**Search among sheets that contain zirconium for a target ionisation energy**

Using LDA in SIESTA, we searched among 9 sheets that contain zirconium for one whose ionisation energy is 6.49 eV, allowing a deviation of 0.04 eV, and calculated the candidates one by one. We took the crystal structures as relaxed earlier with PBE+D3(BJ).

For each of the candidates, the band gap is available from previous calculations, as shown below.

| candidate | form | band gap (eV) |
|---|---|---|
| ZrHfSnSe6 | single layer | 0.35 |
| ZrTi2SnS8 | single layer | 0.24 |
| ZrS2 | 2 layers | 0.86 |
| ZrHf3Se8 | 2 layers | 0.31 |
| ZrHfSeS5 | 2 layers | 0.60 |
| ZrCl2 | 2 layers | 0.88 |
| ZrMo2O8 | single layer | 3.12 |
| ZrSe3 | single layer | 0.22 |
| ZrHf2S6 | 2 layers | 0.92 |

The selection was guided by the trend seen earlier for sheets that contain zirconium, in which a larger band gap mostly comes with a higher ionisation energy.

Our starting point was ZrCl2, for which the calculation gave 4.18 eV.

This is too low, so we turned next to a crystal with a larger band gap, namely ZrMo2O8, whose band gap is 3.12 eV. It gave 8.91 eV.

The result was too high. We therefore chose a candidate with a smaller band gap, ZrHf2S6 with 0.92 eV, and obtained 6.51 eV.

The search therefore stopped with this crystal as the one being looked for.